Screening crystals of two elements for a wanted band gap

We are looking for a crystal among 9 crystals of two elements with a band gap of 2.060 eV, give or take 0.100 eV. Each candidate is calculated in turn with revPBE+D3(BJ) in CP2K. We relaxed the structures with PBEsol first and then ran the calculations on them. For each candidate the mean atomic mass is already available:

```
candidate     structure  mean atomic mass (u)
ZnCu2              Cmcm                  64.2
MgO            wurtzite                  20.2
In2Pb      antifluorite                 145.6
Ga2O3              C2/m                  37.5
Mg3Sn        Cu3Au type                  47.9
GaN            wurtzite                  41.9
AlP         zinc blende                  29.0
Ge3C               P3m1                  57.5
Si3N4            P6_3/m                  20.0
```

In earlier results for crystals of two elements, the crystals with a smaller band gap were mostly the ones with a higher mean atomic mass, so we use the mean atomic mass to guide the search. The first candidate, Mg3Sn, gives 0.000 eV. To bring the value up, we choose a crystal with a lower mean atomic mass, namely Si3N4 (20.0 u). The result is 4.370 eV. A linear estimate from the last two results points to a mean atomic mass of roughly 34.7 u. The closest remaining candidate is Ga2O3, at 37.5 u, which gives 2.340 eV. A linear estimate based on the last two results lands at a mean atomic mass of about 39.9 u. The nearest remaining candidate, GaN (41.9 u), gives 1.991 eV. This crystal meets the target of 2.060 eV within the tolerance, and the search ends.